Using EAM in LAMMPS, calculate the density of 10 crystals that contain cobalt one by one until one comes to 9.8 g/cm³ within 0.2 g/cm³. Candidates with their known mean atomic mass:

```
candidate	structure	mean atomic mass (u)
Zr2FeCo3	R-3m	69.18
Co2Ni3Cu2	Cm	60.15
FeCoPd2	P4/mmm	81.90
Ta3Co2Mo	Fmm2	126.11
Fe2CoNi	P4mm	57.33
Co10NiPd5	Pm	73.76
CoCu2Ag	P2/m	73.47
Co2Ni2Cu	R-3m	59.76
CoAu4	I4/m	169.36
CoAg	P4mm	83.40
```

Guide for the search: among crystals that contain cobalt, the mean atomic mass and the density have mostly risen together in earlier results, a higher mean atomic mass going with a higher density.

The first crystal calculated is Co2Ni2Cu, giving 8.9 g/cm³. The value is too low, so the next pick has a higher mean atomic mass. Zr2FeCo3, with 69.18 u, gives 8.3 g/cm³. The result for Zr2FeCo3 runs counter to the rule and away from the target, which shows the mean atomic mass is not all that matters. The search goes on. Result below target. Next candidate CoAg, whose mean atomic mass of 83.40 u is higher. It gives 9.7 g/cm³. Match found: this is the crystal that was looked for. Search closed.